Calculations with MACE-MPA-0+D3(BJ) in MACE 0.3.16 serve to find the share of In replaced by Ga that brings the volume per atom of LiInSe2 (R3m) to 23.80 Å³, to within 0.10 Å³. Calculations are available only at 0, 25, 50 and 75 %, so the answer must be chosen from these settings.

A first calculation at 75 % yields 23.52 Å³. The value from the first run, made at a limiting setting, falls below the target. The search therefore continues on the only side left, where 25 % gives 24.92 Å³.

Since the runs at 25 % and 75 % bracket the target, 50 % is tried next and gives 24.22 Å³. Between the neighbouring settings 50 % and 75 % the result crosses 23.80 Å³, but no available setting lands within the tolerance. The closest is 75 %, at 23.52 Å³. A linear estimate puts the crossing at about 65 %.